# Finding the right biaxial strain in the (001) plane for a chosen minimum direct gap in K2Li3GaO4 (P2_1/c)

The goal is a minimum direct gap of 3.574 eV for K2Li3GaO4 (P2_1/c), give or take 0.010 eV. The question is what biaxial strain in the (001) plane gets there. We use RPBE calculations in SIESTA 5.4.2 to find out. A separate method, PBE, was used earlier to relax the crystal structures. Runs were possible at a fixed set of settings only. These were -1.6, -0.8, 0, +0.8 and +1.6 %.

The search begins at +1.6 %, with a result of 3.517 eV. A value that is too low at an end of the range leaves just one direction to go. So the search moves to 0 %. This run gives 3.631 eV. Fitting a straight line to the last two runs gives about +0.80 %. So the next run is at +0.8 %. It gives 3.573 eV. The value is within the tolerance. No further runs are needed.